Al3SbAs2 (P3m1): determination of the thickness of a film with (11-20) faces required for a specified ionisation energy

We require the thickness of a film with (11-20) faces that brings the ionisation energy of Al3SbAs2 (P3m1) to 5.955 eV (tolerance 0.020 eV). Runs were made with VASP at the HSE06 level. The geometries used here are those obtained from an earlier relaxation with r2SCAN. Runs are limited to 4.1, 6.2, 8.3 and 10.3 Å, and no intermediate settings are available.

The initial run was made at 10.3 Å and gave 5.480 eV. The first result, taken at the end of the range, falls short of the target. That leaves settings on one side only, and 6.2 Å is tried next, giving 5.580 eV.

Still short of the target, though moving towards it. At 4.1 Å, further on, the result is 5.961 eV. That is close enough to the target, and the search stops at this point.